Target effective electron mass search in crystals that contain cadmium

Sought here is a crystal among 10 crystals that contain cadmium with an effective electron mass of 0.06 mₑ, within 0.01 mₑ. Values come from SCAN in VASP 6.6.1, one candidate at a time.

Each candidate's band gap, known from earlier calculations, is shown in the table.

| candidate | structure | band gap (eV) |
|---|---|---|
| Sc2CdS4 | I-4 | 2.7 |
| MgCdGe2As4 | I-4 | 0.6 |
| Cd4Te3Se | P3m1 | 0.7 |
| Mg2BeCd2HgTe6 | Pm | 1.4 |
| CdSe | zinc blende | 0.9 |
| Al2CdS4 | I-4 | 3.4 |
| ZnCdSn2O6 | Cm | 1.4 |
| Mg2BeCd2HgSe6 | Pm | 1.5 |
| Al2CdS4 | spinel | 3.0 |
| CdS | wurtzite | 1.6 |

Earlier results for crystals that contain cadmium show that those with a larger band gap mostly have a larger effective electron mass. This guides the choice.

1. For CdS, the first candidate, the effective electron mass is 0.15 mₑ.
2. Too high. Turning to a smaller band gap, the next candidate is Mg2BeCd2HgTe6 (1.4 eV), which gives 0.13 mₑ.
3. From the last two results, a straight line points to a band gap near 0.7 eV. Running Cd4Te3Se, at 0.7 eV, gives 0.08 mₑ.
4. Since the result exceeds the target, MgCdGe2As4 follows, with a smaller band gap of 0.6 eV, and yields 0.05 mₑ.

With a result matching 0.06 mₑ, this crystal is the one looked for. It took four runs.